Using rev-vdW-DF2 in Quantum ESPRESSO, the electron affinity was computed candidate by candidate to find, among 13 sheets that contain tin, one at 4.317 eV within 0.080 eV. The following table lists the candidates together with their band gap, taken from earlier calculations.

| candidate | form | band gap (eV) |
|---|---|---|
| PtSnSe4 | 3 layers | 0.40 |
| GeSn2Se6 | single layer | 0.45 |
| SnBiSbTe4 | turned 180°, Te over Sb | 0.49 |
| GeSnSe2 | 4 layers | 0.67 |
| GeSnO2 | single layer | 1.78 |
| PtSn2S6 | 2 layers | 1.40 |
| Sn2SeS3 | single layer | 0.95 |
| BaSn2PbF8 | single layer | 4.30 |
| GeSnSe2S2 | single layer | 0.17 |
| ZrSn2Se6 | 2 layers | 0.18 |
| Ge3SnSe4 | 2 layers | 0.93 |
| PtSnS4 | 3 layers | 0.85 |
| SnPS3 | 2 layers | 1.60 |

Previous results on sheets that contain tin showed the band gap and the electron affinity mostly moving in opposite directions, those with a larger band gap having a smaller electron affinity. This guided the search.

The search started with PtSnSe4 and obtained 5.188 eV.

As the result was too high, PtSn2S6 followed, with a larger band gap of 1.40 eV. It gave 5.055 eV.

This result was too high, so a crystal with a larger band gap was taken next: GeSnO2, with 1.78 eV, gave 4.026 eV.

The last two results, joined by a straight line, pointed to a band gap of about 1.67 eV. Among those left, SnPS3 was closest at 1.60 eV, and it gave 4.312 eV.

This crystal was therefore identified as the one sought, and the search ended after four runs.